Among 10 point defects in crystals that contain oxygen, which reaches a change in volume per atom of 3.3 % to within 0.2 %? Calculations with GPAW 26.7.0 at the PBEsol level, one crystal at a time, decide it. The table lists the distance to the site's neighbours of each candidate, taken from earlier calculations.

```
candidate	crystal structure	defect	mean distance to neighbours (Å)
MgZn3O4	P3m1	Cd-doped, cell of 32 atoms	2.1445
GeSnO4	P-42_1m	Bi-doped, cell of 24 atoms	2.1595
TiSi2O6	C2	V-doped, cell of 36 atoms	1.7795
Mg2ZnCdO4	P3m1	25% Cl	2.5891
K5NaSb2O8	P2	12.5% N	2.1933
ZnIn2O4	spinel	12.5% Ge	1.9758
ZnCdO2	P3m1	Cl-doped, cell of 36 atoms	2.5328
SiGeO4	Cmmm	Al-doped, cell of 24 atoms	1.8869
CdO	rock salt	P-doped, cell of 32 atoms	2.5067
Y2Si2O7	C2/m	16.7% Al	1.7610
```

The choice is guided by earlier results for point defects in crystals that contain oxygen: where the distance to the site's neighbours is larger, the change in volume per atom is mostly larger.

The first candidate is Al-doped SiGeO4, with a change in volume per atom of 1.9 %.

Below the target, hence ZnIn2O4 with 12.5% Ge next, whose distance to the site's neighbours of 1.9758 Å is larger. Result: -1.1 %.

ZnIn2O4 with 12.5% Ge took the value further from the target despite its distance to the site's neighbours, so the rule of thumb has limits here. We continue. Since the value is too low, we pick Bi-doped GeSnO4 with its larger distance to the site's neighbours (2.1595 Å) and obtain 3.4 %.

The target, 3.3 %, is met within tolerance, so the search ends with this crystal after three runs.